At what share of S replaced by Se does the mean nearest-neighbour distance of MgS (rock salt) reach 2.66 Å, within 0.01 Å? Calculations with PET-OMAD-S in UPET are used to answer this. The available runs are limited to the settings 0, 50, 75 and 100 %.

A first run at 0 % gives 2.59 Å. The search began at the end of the range. That first value was too low. So the remaining settings all lie on one side. Next comes 75 %, which gives 2.69 Å. A straight line through the last two runs reaches the target at about 53 %. The nearest available setting, 50 %, gives 2.66 Å. This falls within the tolerance of the target, so the search ends.